The goal was to identify which of 12 crystals of space group Fd-3m that contain oxygen has an elastic constant C12 of 180.62 GPa to within 3.00 GPa. For this purpose, the elastic constant C12 was calculated with SevenNet-0 in SevenNet, one candidate after another. The table below lists the formation energy of each candidate, as known from earlier calculations.

| candidate | formation energy (eV/atom) |
|---|---|
| Lu2Hf2O7 | -3.587 |
| Lu2Zr2O7 | -3.432 |
| Os2As2O7 | -0.823 |
| Sn2Sb2O7 | -1.402 |
| Y2Si2O7 | -3.088 |
| Sc2Zr2O7 | -3.219 |
| Sc2Os2O7 | -2.039 |
| Si2Sb2O7 | -1.813 |
| Os2Sb2O7 | -1.046 |
| Ti2Sb2O7 | -2.149 |
| Hf2Sb2O7 | -2.379 |
| In2Os2O7 | -1.195 |

Since earlier results for crystals of space group Fd-3m that contain oxygen show that a higher elastic constant C12 is mostly found where the formation energy is higher, the search was directed accordingly.

For the first candidate, Sn2Sb2O7, we obtain an elastic constant C12 of 114.37 GPa. This is below the target, so we turned to a crystal with a higher formation energy, namely Os2As2O7 (-0.823 eV/atom), which gives 181.77 GPa. This crystal is therefore the one sought, and the search ended after two runs.